Dependence of the minimum direct gap of BiSBr (Pnma) on biaxial strain in the (100) plane

At which biaxial strain in the (100) plane does BiSBr (Pnma) reach a minimum direct gap of 1.88 eV, within 0.01 eV? This is determined by calculations with PBE+D3(BJ) in VASP. The permitted settings are -3, -1.5, 0, +1.5 and +3 %. No other values can be requested.

The search starts at +1.5 %, which gives 1.92 eV.

Above target, direction unknown. Next run at +3 %: 1.85 eV. The target 1.88 eV is bracketed but not met. The results for +1.5 % and +3 %, two neighbouring settings, both miss the tolerance. +3 % is the closer of the two, with 1.85 eV. A linear fit through both results meets 1.88 eV at about +2.4 %.